Using PET-MAD-S 1.6+D3(BJ) in UPET 0.3.1, we calculate the bulk modulus of 10 crystals of space group P3m1 that contain carbon one by one until one reaches 61.3 GPa, within 4.0 GPa.

Previous calculations provide the volume per atom of each candidate. They are listed in the table below.

| candidate | volume per atom (Å³) |
|---|---|
| In2CS | 20.62 |
| GePbC2 | 15.03 |
| Al2CS | 15.16 |
| GeC | 11.80 |
| SiSnC2 | 13.04 |
| Si3PbC4 | 12.07 |
| HfSiC2 | 12.97 |
| SiPbC2 | 14.07 |
| Si2Ge2SnC | 19.19 |
| BaCd2SeC | 23.35 |

Earlier data on crystals of space group P3m1 that contain carbon show a tendency that helps here. Those with a larger volume per atom mostly have a lower bulk modulus, and the next candidate is chosen accordingly.

1. The first candidate is Si2Ge2SnC, with a bulk modulus of 89.1 GPa.
2. The value is too high. A larger volume per atom should help, so In2CS (20.62 Å³) is next. Its result is 76.0 GPa.
3. Joining the last two results by a straight line, the target falls at a volume per atom of roughly 22.22 Å³. Among those left, BaCd2SeC with 23.35 Å³ is nearest, and its result is 58.6 GPa.

This crystal meets the target of 61.3 GPa, and the search stops after three runs.